We want to know at which biaxial strain in the (0001) plane the volume per atom of AlGa2N3 (P3m1) comes to 10.893 Å³, allowing a deviation of 0.030 Å³. Calculations with PBEsol in Quantum ESPRESSO 7.5 give the answer. Calculations are available at -1, 0, +1 and +2 % and at no other settings.

As a starting point, we take 0 %. The result is 11.079 Å³. At this point the value is too high. It is known that stretching a crystal usually gives it more volume, so the search moves to -1 %. The result there is 10.905 Å³. Since this is close enough to 10.893 Å³, the search is complete.